Using SevenNet-l3i5 in SevenNet 0.13.0, we calculate the density of 12 crystals that contain oxygen one by one until one reaches 5.02 g/cm³, within 0.10 g/cm³.

Each candidate's mean atomic mass is known from the start and appears in the following table.

```
candidate            mean atomic mass (u)
SiGeO4 (C222_1)                     27.45
CaZn4CdO6 (Cm)                      42.50
SiGeO4 (I-4)                        27.45
LaTaO4 (I-4m2)                      63.98
SnTe2O6 (Pa-3)                      52.21
LaAl2BiO6 (P-3m1)                   49.78
ZrO2 (I4_1/amd)                     41.07
Sr3Zr2HfO9 (Cmmm)                   51.19
HfMo3O8 (Immm)                      49.53
Ca3As2O8 (R-3m)                     30.62
HfSi2Ge2Sn3O16 (C2)                 41.33
SbO2 (C2/c)                         51.25
```

Within crystals that contain oxygen, the density has mostly been higher where the mean atomic mass is higher, according to earlier results. This rule, limited to crystals that contain oxygen, steers the choice of candidates.

First calculated is SiGeO4 (I-4), and the result is 2.84 g/cm³. That is too low, so the next candidate has a higher mean atomic mass: CaZn4CdO6, with 42.50 u. It gives 5.04 g/cm³. That is within the tolerance of the target, and this crystal is the one we wanted.